At which biaxial strain in the (001) plane does the volume per atom of Fe4CoNi4Pt (Pm) reach 11.63 Å³, within 0.03 Å³? I answer this with EAM calculations in LAMMPS 22 Jul 2025. The workflow only runs at a fixed set of settings, so I can choose among 0, +1.5, +3 and +4.5 % and no other values.

My first run is at +4.5 % and gives 12.09 Å³. The value so far is too high. Since stretching a crystal usually gives it more volume, I moved to +3 %, which gave 11.86 Å³. A linear estimate from the last two runs puts the target near +1.5 %, so I run at +1.5 %, the closest setting available. It gives 11.63 Å³. The search is complete after three runs, as the result falls within the tolerance.